## Locating a target Fermi velocity among crystals of space group P-3m1

Among 8 crystals of space group P-3m1, one with a Fermi velocity of 3.397 ×10⁵ m/s, within 0.200 ×10⁵ m/s, is sought. The Fermi velocity is calculated for one candidate after another with LDA in ABINIT. The volume per atom of each candidate is known from earlier calculations and is listed below.

```
candidate  volume per atom (Å³)
CuPdSb2                    19.1
HfTaN2                     10.8
CuPtSb2                    19.4
ZrTaN2                     11.1
HfMoC2                     11.4
TiTaN2                      9.9
NiCuSb2                    17.4
VMoC2                       9.5
```

Earlier results for crystals of space group P-3m1 show that a larger volume per atom mostly goes with a higher Fermi velocity. This is used to guide the choice.

The search starts with CuPdSb2, giving 7.759 ×10⁵ m/s. As the value is too high, VMoC2 is calculated next, its volume per atom being smaller at 9.5 Å³. The result is 3.184 ×10⁵ m/s. With a straight line through the last two results, the target is placed at a volume per atom of about 9.9 Å³. Of the candidates left, TiTaN2 is nearest, at 9.9 Å³, and the result is 3.590 ×10⁵ m/s. The target value of 3.397 ×10⁵ m/s is reached with this crystal, after three runs in total.